Searching crystals that contain zinc for a target band gap

One at a time, 13 crystals that contain zinc are calculated with r2SCAN in GPAW 26.7.0 until one shows a band gap of 2.28 eV, within 0.10 eV.

Earlier calculations provide the formation energy for every candidate, as collected in the following table.

```
candidate	structure	formation energy (eV/atom)
LiZnH2	P4/mmm	-0.0139
Zn4SiGeSn2N8	P1	-0.3546
ZnHg3TeSe2S	Amm2	-0.3368
ZnCdSn4O10	Amm2	-1.6889
Zn2PBr	P-6m2	-0.2112
Zn3CdSeS3	R3m	-0.9049
Ti3ZnCdO8	R3m	-2.6313
CdZnS2	R3m	-0.8787
Zn3CuO4	Cm	-1.2998
Zn2SiSnO6	P2_1/c	-1.9489
KZnP	P6_3/mmc	-0.6015
Li2ZnSnS4	Pc	-1.0740
YZn	CsCl type	-0.4090
```

The choice is guided by earlier results for crystals that contain zinc: in these, a higher formation energy mostly comes with a smaller band gap. The first candidate is ZnHg3TeSe2S, and its band gap comes out as 0.00 eV. Next, because the value is too low, comes Zn2SiSnO6, whose formation energy of -1.9489 eV/atom is lower. Its result is 2.97 eV. Taking a straight line through the last two results, a formation energy of about -1.5744 eV/atom should meet the target. This makes ZnCdSn4O10, at -1.6889 eV/atom, the next choice, and it gives 1.32 eV. Taken together, the results so far and the rule guiding the search place the sought crystal at a formation energy between -1.9489 eV/atom and -1.6889 eV/atom. None of the candidates not yet computed falls in that range, so the search closes after three runs without a match. The nearest value came from Zn2SiSnO6, at 2.97 eV.